We look for a mean nearest-neighbour distance of 1.7590 Å, within 0.0300 Å, among 15 crystals of three elements, calculating one candidate at a time with PET-OMat-S in UPET.

For guidance we use the mean atomic mass, which is known for all candidates:

| candidate | structure | mean atomic mass (u) |
|---|---|---|
| ZrWN2 | R-3m | 76 |
| Cs2PbCl6 | Fm-3m | 76 |
| MnFe2Ni9 | P4/mmm | 58 |
| VMnAs | P4/nmm | 60 |
| ScAgF4 | P4/mmm | 38 |
| ScIn5N6 | P-4m2 | 59 |
| RbClO4 | F-43m | 31 |
| FeCoNi2 | Pmm2 | 58 |
| Si2Ge9Sn | Cm | 69 |
| MnCoP | Pnma | 48 |
| CrSnO4 | Cmmm | 39 |
| Fe2CoPb | F-43m | 94 |
| BaCoF6 | R-3m | 39 |
| HfPbO3 | R3m | 87 |
| InAgSe2 | Pmn2_1 | 95 |

Earlier results show a rule for crystals of three elements: if the mean atomic mass is higher, the mean nearest-neighbour distance is mostly larger too. The choice follows this rule.

1. The calculation for BaCoF6, the first candidate, gives 1.9375 Å.
2. Too high. We pick a crystal with a lower mean atomic mass, RbClO4 (31 u), and get 1.7698 Å.

This is the crystal we were looking for.